**Matching a chosen change in volume per atom within a set of point defects in crystals that contain arsenic**

This search goes through 13 point defects in crystals that contain arsenic looking for a change in volume per atom of 1.719 % within 0.100 %. The change in volume per atom of each candidate comes from a separate PBE calculation in VASP. Earlier calculations give the distance to the site's neighbours of all candidates, collected in the following table.

```
candidate    crystal structure                                                            defect  mean distance to neighbours (Å)
Ga3AsPN                   P3m1                                         S-doped, cell of 24 atoms                           2.4412
Ga4In3As2P5                 Cm                                                          16.7% Sn                           2.6264
ZnAs                      Pbca                                                          12.5% Ga                           2.6822
Na2Re2AsP                 P4mm  S-doped, +3% biaxial strain in the (001) plane, cell of 24 atoms                           2.4234
Al2SbAs                    R3m                                        Se-doped, cell of 28 atoms                           2.5848
Mn2As                   P4/nmm                                        Si-doped, cell of 24 atoms                           2.4371
Al3InAs4                 P-43m                                        Ge-doped, cell of 32 atoms                           2.5801
Al2GaAs2P                 P3m1                                        Te-doped, cell of 24 atoms                           2.7039
In4As3P                  P-43m                                        Se-doped, cell of 32 atoms                           2.8036
Cd2As2O7                  C2/m                                         N-doped, cell of 33 atoms                           1.7808
Al5As4P                    R3m                                        Zn-doped, cell of 30 atoms                           2.4698
AlIn7As6P2                  Pm                                                          8.33% Ge                           2.6551
AlGaAsN                   P3m1                                                          12.5% Mg                           2.2163
```

Earlier results for point defects in crystals that contain arsenic show that those with a larger distance to the site's neighbours mostly have a larger change in volume per atom. This guides which candidate to try next. First up is Si-doped Mn2As. The calculation gives a change in volume per atom of -0.575 %. We need to go up, so we try Se-doped In4As3P, whose distance to the site's neighbours of 2.8036 Å is larger. The calculation gives 1.672 %. The result lies within the tolerance, which makes this crystal the answer.